We want to find the pressure at which the lattice parameter a of AlGaIn2As4 (P3m1) reaches 4.1081 Å, within 0.0060 Å. To answer this, we run calculations with PBEsol in VASP. Only the settings 0, 1.5, 3 and 6 GPa are open to us for calculations.

The search starts at 6 GPa, where the result is 4.0292 Å.

The current value is too low, and pressure usually shortens the lattice parameters. The next setting is therefore 1.5 GPa. It returns 4.1121 Å.

This lies within the tolerance of the target, so the search ends after two runs.